There are 13 point defects in crystals that contain carbon to choose from, and the target is a defect formation energy of 4.6 eV, within 0.2 eV. Each candidate gets its own PBEsol calculation in the unnamed code. Previous calculations supply the outward shift of the neighbours for all of the candidates, collected here.

| candidate | crystal structure | defect | mean outward shift of neighbours (Å) |
|---|---|---|---|
| CrMoCN | P-6m2 | C-on-N antisite, cell of 32 atoms | 0.002 |
| Y2CS | R-3m | S vacancy, cell of 27 atoms | 0.045 |
| Si5SnC6 | P3m1 | Si-on-Sn antisite, cell of 48 atoms | -0.190 |
| Si4Ge3C | P-42m | Ge-on-Si antisite, −3% biaxial strain in the (001) plane, cell of 32 atoms | 0.057 |
| ZrTa4C5 | C2/m | Ta vacancy (site 1 of 2), cell of 29 atoms | 0.073 |
| TiMoSi2C4 | P3m1 | C-on-Si antisite (site 2 of 2), cell of 32 atoms | -0.229 |
| Nb2WCN2 | P3m1 | Nb vacancy (next to 3 C and 3 N), cell of 23 atoms | 0.067 |
| Hf3W3C5 | Cm | W-on-Hf antisite (site 2 of 2), cell of 33 atoms | -0.035 |
| TiNbCN | P-6m2 | Nb vacancy (next to 5 C), cell of 35 atoms | 0.022 |
| TiTaCN | R3m | Ti vacancy, cell of 27 atoms | 0.064 |
| TaNb2SiC4 | P3m1 | Ta vacancy, cell of 31 atoms | 0.052 |
| CsCuC2 | P4_2/mmc | Cu vacancy, cell of 31 atoms | -0.011 |
| Si5Ge5SnC | Pm | C-on-Ge antisite (site 1 of 5), cell of 24 atoms | -0.277 |

For point defects in crystals that contain carbon, earlier calculations suggest that the defect formation energy is mostly higher when the outward shift of the neighbours is larger. The choice of candidates follows that trend.

To begin, the W-on-Hf antisite in Hf3W3C5 is calculated. Its defect formation energy is 2.3 eV.

Below the target, then. Next in line is the Ta vacancy in ZrTa4C5, chosen for its larger outward shift of the neighbours of 0.073 Å, and it gives 5.2 eV.

Going by a straight line through the last two results, the target should sit at an outward shift of the neighbours of about 0.051 Å. Next comes the Ta vacancy in TaNb2SiC4 (0.052 Å), giving 4.2 eV.

Since the value is below the target, the Nb vacancy in Nb2WCN2 follows, its outward shift of the neighbours of 0.067 Å being larger. It returns 4.5 eV.

This is the crystal the search was looking for, found after four runs.